Which of the point defects in crystals that contain arsenic has the change in volume per atom we want?

There are 17 point defects in crystals that contain arsenic to choose from, and the target is a change in volume per atom of -0.71 %, within 0.10 %. Each candidate gets its own MACE-MPA-0 calculation in MACE 0.3.16.

As a starting point, here is the distance to the site's neighbours of each candidate from earlier calculations.

| candidate | crystal structure | defect | mean distance to neighbours (Å) |
|---|---|---|---|
| Nb4AsP3 | Pmm2 | 25% Zr, −2% biaxial strain in the (001) plane | 2.61 |
| CdAs2 | I4_122 | In-doped, cell of 24 atoms | 2.78 |
| Mg2CdAs2 | P-4m2 | 25% Ag | 3.10 |
| Ga3AlAs4 | Amm2 | Si-doped, cell of 32 atoms | 2.42 |
| AlGaAsP | I2_12_12_1 | Ge-doped, cell of 32 atoms | 2.46 |
| GaB5As6 | Cm | Ge-doped, cell of 36 atoms | 2.12 |
| AlGaInAs3 | P3m1 | S-doped, cell of 24 atoms | 2.59 |
| AlTlAsP | Pmm2 | S-doped, cell of 32 atoms | 2.62 |
| In3AsP2 | Pmm2 | Se-doped, cell of 24 atoms | 2.78 |
| Ga7Sb3As4 | R3 | Se-doped, cell of 28 atoms | 2.62 |
| Ca3AsCl3 | Pm-3m | Se-doped, cell of 28 atoms | 2.81 |
| CdSnAs2 | I-42d | Ag-doped, cell of 32 atoms | 2.59 |
| Ga4SbAs2P | R3m | Te-doped, cell of 32 atoms | 2.71 |
| GaInAs2 | R3m | C-doped, cell of 28 atoms | 2.18 |
| Ga4As3N | Cm | 8.33% Ge | 2.47 |
| AlGa3In2As6 | P3m1 | 11.1% Si | 2.45 |
| MnNiCu2As2 | P2_1/m | 12.5% Sb | 2.66 |

Previous results offer a hint for point defects in crystals that contain arsenic: where the distance to the site's neighbours is larger, the change in volume per atom is mostly larger too.

First up is In-doped CdAs2, with a result of 0.35 %.

Since the value is above the target, S-doped AlTlAsP follows, its distance to the site's neighbours of 2.62 Å being smaller. It returns 0.13 %.

Above the target, then. Next in line is Ga4As3N with 8.33% Ge, chosen for its smaller distance to the site's neighbours of 2.47 Å, and it gives -0.03 %.

Too high, then. Next is Si-doped Ga3AlAs4, whose distance to the site's neighbours of 2.42 Å is smaller, and it yields -0.89 %.

Below the target, then. Next in line is AlGa3In2As6 with 11.1% Si, chosen for its larger distance to the site's neighbours of 2.45 Å, and it gives -0.65 %.

This crystal fits, and the search ends here.